Target: a volume per atom of 9.86 Å³ ± 0.01 Å³ for MgZnO2 (R-3m). Runs with PBE in SIESTA vary the strain along [1-100] under uniaxial stress until the target is met. Runs are possible only at -2, -1, 0, +1 and +2 %.

The first try uses -2 % and yields 9.84 Å³. The value so far is too low. Since stretching a crystal usually gives it more volume, the next run uses -1 %. It gives 9.89 Å³. No setting reaches 9.86 Å³ within the tolerance. -2 % and -1 % are neighbours, and their results bracket the target, but neither lies within the tolerance. The closest is -2 %, with 9.84 Å³. A straight line between the two results reaches 9.86 Å³ at about -1.6 %.